We ask at which pressure the minimum direct gap of AlAs (zinc blende) reaches 2.880 eV, within 0.010 eV. G0W0@PBE calculations in ABINIT answer this. The crystal structures were relaxed with PBEsol beforehand. Calculations are available only at 0, 0.5, 1, 1.5 and 2 GPa.

A first run at 0.5 GPa yields 2.761 eV. The value lies below the target. A second run, at 1 GPa, gives 2.820 eV and shows the direction. A linear estimate from the last two runs gives about 1.51 GPa. We run at 1.5 GPa, the closest setting, and obtain 2.877 eV. The tolerance is met, and the search ends here.